Among 14 crystals that contain tin, one is sought whose mean nearest-neighbour distance lies within 0.0300 Å of 2.6672 Å. The mean nearest-neighbour distance is obtained candidate by candidate from rVV10 calculations in Quantum ESPRESSO. Each candidate's mean atomic mass, known beforehand, is given in the table below.

| candidate | structure | mean atomic mass (u) |
|---|---|---|
| SnS | Pnma | 75.38 |
| MoSnS4 | P-6m2 | 57.15 |
| Ge2Sn2TeSe2S | Pm | 87.54 |
| SnBiSbSe4 | R3m | 109.33 |
| LiAg2Sn | Heusler | 85.35 |
| GeSnSe2 | Pmn2_1 | 87.32 |
| SnO2 | Pa-3 | 50.24 |
| Sn2AsBr | Amm2 | 98.06 |
| Ag2PdSn | Heusler | 110.22 |
| GeSnTeSe | Pm | 99.48 |
| Ge3SnI8 | R-3m | 112.65 |
| SnH22C16Br6N2F2 | P-1 | 17.93 |
| Sn2TeSeS2 | P3m1 | 84.69 |
| ScGeSnSbSe5 | P3m1 | 83.66 |

Within crystals that contain tin, earlier work shows that a larger mean nearest-neighbour distance is mostly found together with a higher mean atomic mass, and candidates are chosen accordingly.

The search begins with SnBiSbSe4, which gives 2.9451 Å.

With the result above the target, Sn2AsBr follows, having a mean atomic mass of 98.06 u, which is lower. Its result is 2.8754 Å.

A straight line through the last two results puts the target at a mean atomic mass of about 64.40 u. Of the candidates left, MoSnS4 comes nearest (57.15 u), and it gives 2.5400 Å.

The straight line through the two most recent results meets the target at a mean atomic mass of about 72.67 u. Nearest of the rest is SnS, at 75.38 u, with a result of 2.6830 Å.

The result falls within the tolerance of the target, so this is the crystal being sought.